Screening crystals that contain tungsten by volume per atom

Which of 12 crystals that contain tungsten has a volume per atom of 10.52 Å³, within 0.20 Å³? We calculate the volume per atom one candidate at a time with r2SCAN in GPAW.

For every candidate, the mean atomic mass is known in advance. The table lists it.

```
candidate            structure  mean atomic mass (u)
NbW2Mo                      Pm                   139
In6WO12                    R-3                    56
WMoC2                     R-3m                    76
TaW3                Cu3Au type                   183
Ta2OsW                 Heusler                   184
TaWSiC                     R3m                   101
Ta6WB7                    C2/m                    96
Ru3WO8                    Pmmm                    51
Ti4NbW2MoSi8              Amm2                    61
TiWN2                     P3m1                    65
Mn2WSn                 Heusler                   103
BaWO3         cubic perovskite                    74
```

For crystals that contain tungsten, earlier results show that the volume per atom mostly rises with the mean atomic mass, with a higher mean atomic mass giving a larger volume per atom. This steers the search. We start with Mn2WSn, which gives 13.95 Å³. The last value lies above the target, so the next candidate needs a lower mean atomic mass. We choose Ru3WO8 (51 u), which gives 10.63 Å³. The result identifies this crystal as the one sought, which completes the search.